Which of 9 crystals that contain bromine has a band gap of 4.281 eV within 0.100 eV? Candidates calculated in turn with WC using Quantum ESPRESSO 7.5. From earlier calculations, formation energy is already available for each candidate:

| candidate | formation energy (eV/atom) |
|---|---|
| CsBr (rock salt) | -1.9065 |
| RbBr (rock salt) | -1.8567 |
| NaAgBrF (R3m) | -1.3352 |
| NaAgBrCl (R3m) | -1.0584 |
| NaAgIBr (R3m) | -0.9179 |
| KAgBr2 (P4/mmm) | -1.0023 |
| KBr (rock salt) | -1.8479 |
| NaBr (rock salt) | -1.6716 |
| AgBr (rock salt) | -0.3704 |

For crystals that contain bromine, earlier results give a trend: where the formation energy is higher, the band gap is mostly smaller. The choice of candidates follows this.

Run 1, NaAgBrF: band gap 1.135 eV.

This is too low, so the next candidate has a lower formation energy: CsBr, with -1.9065 eV/atom. It gives 4.423 eV.

Linear estimate puts the formation energy at about -1.8818 eV/atom, so RbBr (-1.8567 eV/atom) is next. It gives 4.285 eV.

That meets the target of 4.281 eV, so this crystal is the one looked for. Stopped after three runs.